The question here is which of 11 crystals of space group R3 that contain oxygen has an elastic constant C11 of 210.98 GPa, within 6.00 GPa. I calculated the elastic constant C11 for one candidate at a time with SevenNet-l3i5 in SevenNet 0.13.0. The mean nearest-neighbour distance of each candidate is known from earlier calculations and is listed in the following table.

| candidate | mean nearest-neighbour distance (Å) |
|---|---|
| Li2Nb2S3O3 | 2.1455 |
| AlGaIn2O6 | 1.9810 |
| TiAlGa2O6 | 1.9336 |
| TiAl3O6 | 1.8955 |
| HfTiInCuO6 | 2.0048 |
| LaLuYScO6 | 2.1852 |
| Zn3TeO6 | 1.9880 |
| AlIn3O6 | 2.0158 |
| ScGaBi2O6 | 2.0788 |
| LaFe2RuO6 | 2.0356 |
| Li2SnTeO6 | 1.9746 |

In earlier results for crystals of space group R3 that contain oxygen, those with a larger mean nearest-neighbour distance mostly had a lower elastic constant C11. I relied on this when choosing the next candidate.

I began with AlGaIn2O6, which gave 311.70 GPa.

The value was too high. LaFe2RuO6 has a larger mean nearest-neighbour distance (2.0356 Å) and gave 214.75 GPa.

Its value matches the target of 210.98 GPa within the tolerance, so this is the crystal I was looking for.